Among 13 crystals of space group Cm, the target is a transverse speed of sound of 4.89 km/s to within 0.10 km/s. Calculations use PBEsol in VASP and treat one candidate at a time. The candidates and their mean nearest-neighbour distances, as obtained in earlier calculations, are as follows.

| candidate | mean nearest-neighbour distance (Å) |
|---|---|
| Ba2Mg4SbAs3 | 2.834 |
| ZnCd3Te2SeS | 2.523 |
| ZnCd2HgTe4 | 2.722 |
| Ga5Sb4As | 2.572 |
| Al2PN | 2.029 |
| AlIn2BiAs2 | 2.578 |
| GaAlN2 | 1.908 |
| Mg2ZnCdTe4 | 2.713 |
| Na2HgSnSe3S | 2.612 |
| Cs2Ge2Br3Cl3 | 2.750 |
| Tl2Bi2TeSe3 | 3.019 |
| Cs3RbPd2C4 | 2.198 |
| Be6Te5S | 2.287 |

Earlier results show a trend for crystals of space group Cm. Those whose mean nearest-neighbour distance is larger mostly have a lower transverse speed of sound, and this guides the selection.

The search begins with Ga5Sb4As, which gives 2.42 km/s.

Below target, so the search moves to GaAlN2, with a smaller mean nearest-neighbour distance (1.908 Å), and obtains 4.88 km/s.

This crystal meets the target of 4.89 km/s, and the search stops here.